The question is at which biaxial strain in the (001) plane the density of MgZn5O6 (Cm) reaches 5.287 g/cm³, within 0.008 g/cm³. We answer it with rigid-ion Morse calculations in LAMMPS. Each run must use one of the settings -3.6, -2.4, -1.2 and 0 %. Other settings are not available.

The starting point is -1.2 %, with a result of 5.334 g/cm³.

Known from physics: stretching a crystal usually lowers its density. With the current value too high, the search moves to 0 % and obtains 5.289 g/cm³.

This lies within the tolerance around the target of 5.287 g/cm³, so the search ends after two runs.